### The share of Mg replaced by Cd that gives MgZnO2 (P3m1) a chosen transverse speed of sound

The task is to find a share of Mg replaced by Cd for MgZnO2 (P3m1). At that share of Mg replaced by Cd, the transverse speed of sound should be 2.39 km/s, within 0.06 km/s. Calculations with SevenNet-0 in SevenNet 0.13.0 answer this. The settings at which a calculation may be performed are restricted to 0, 33.3, 66.7 and 100 %.

At 100 %, the first run yields 2.06 km/s.

The first value was too low. It came from a setting at the end of the range. Every other setting lies on the same side. We try 66.7 % and get 2.40 km/s.

This result is within the tolerance. In total the search used two runs.